## A worked search: formation energy across crystals that contain mercury

Which crystal should we pick? The candidates are 8 crystals that contain mercury. The goal is a formation energy of −0.5327 eV/atom, within 0.0100 eV/atom. We compute the formation energy of each candidate separately, with WC in SIESTA.

Before we start, here is the mean nearest-neighbour distance of each candidate, taken from earlier calculations.

| candidate | mean nearest-neighbour distance (Å) |
|---|---|
| ZnHgS2 (P6_3mc) | 2.40 |
| CdHgTeSe (Pmm2) | 2.71 |
| Hg4Te3S (P-43m) | 2.65 |
| Cu2HgSnSe4 (I-42m) | 2.48 |
| Zn3Hg3SeS5 (P3m1) | 2.43 |
| ZnHgTeSe (P3m1) | 2.57 |
| HgTe (P6_3/mmc) | 2.84 |
| MnHgSeS (P3m1) | 2.46 |

Among crystals that contain mercury, a larger mean nearest-neighbour distance mostly goes with a higher formation energy. This guides our choice.

First up: Hg4Te3S. We get a formation energy of −0.1819 eV/atom. Too high, so the next pick has a smaller mean nearest-neighbour distance. That is ZnHgS2, at 2.40 Å, and it comes out at −0.5270 eV/atom. We have found the crystal we were looking for. The search is over.